The aim of this series is to determine at which strain along [001] under uniaxial stress the volume per atom of AlCoAg (I4mm) reaches 13.842 Å³, within 0.006 Å³. Calculations with rev-vdW-DF2 in CP2K 2026.2 are used to answer this. Calculations can be carried out only at the following settings: -1.6, -0.8, 0, +0.8 and +1.6 %.

The initial run was made at 0 % and produced 13.889 Å³.

It is established that stretching a crystal usually gives it more volume. Given that the value so far is too high, the next setting to examine is -1.6 %, and its result is 13.832 Å³.

The target is bracketed by the runs at -1.6 % and 0 %. An intermediate setting, -0.8 %, gives 13.861 Å³.

No setting was found. The settings -1.6 % and -0.8 % are neighbours, and their results enclose the target of 13.842 Å³, but each lies outside the tolerance. The result of -1.6 %, 13.832 Å³, is the closer one. By linear interpolation, the target corresponds to approximately -1.32 %.